The question here is the biaxial strain in the (110) plane at which Sr2HfTiO6 (I4/m) attains a mean nearest-neighbour distance of 2.097 Å, within 0.001 Å, and it is answered by calculations with PBEsol in VASP 6.6.1. Runs could be performed at 0, +0.8, +1.6 and +2.4 % and at no other settings.

To begin with, a run at +2.4 % gives 2.117 Å. The value so far was too high. Since stretching a crystal usually moves its atoms apart, the next run moved to +1.6 %, which gave 2.110 Å. By a linear estimate from the last two runs, the target lies at about +0.11 %. At 0 %, the nearest setting available, the value is 2.098 Å. The result falls within the tolerance, which concluded the search.